For HfTiSi2Ge2 (C2), we look for the strain along [001] under uniaxial stress that brings the transverse strain to −0.485 %, allowing a tolerance of 0.050 %. Each run is a calculation with SevenNet-0 in SevenNet 0.13.0. The calculations are limited to a fixed set of settings, namely -1.6, -0.8, +0.8 and +1.6 %, and no values in between are available.

We begin at −1.6 % and obtain 0.504 %.

The value so far is too high. Since a crystal that is stretched in one direction usually shrinks across it, the next setting should lie on the side this indicates, and so we take −0.8 %, which gives 0.254 %.

A linear estimate from the last two runs puts the target at roughly +1.56 %. The nearest setting is +1.6 %, which gives −0.479 %.

The result is close enough to the target of −0.485 %, and no further runs are needed.